Finding the pressure that gives TiWO5 (Pmn2_1) the wanted volume per atom

At which pressure does TiWO5 (Pmn2_1) have a volume per atom of 12.079 Å³? We accept a deviation of 0.050 Å³. The calculations use PET-MAD-S 1.6 in UPET 0.3.1. Only the settings 0, 5, 10 and 15 GPa can be used for the runs.

We start at 0 GPa. The result is 13.088 Å³. With 10 GPa we get 12.354 Å³. We chose this setting because the last value was too high and pressure lowers the volume per atom. From the last two runs, a straight line points to about 13.7 GPa. We use 15 GPa, the nearest available setting. The result is 12.083 Å³. The result is within the tolerance. The search is done.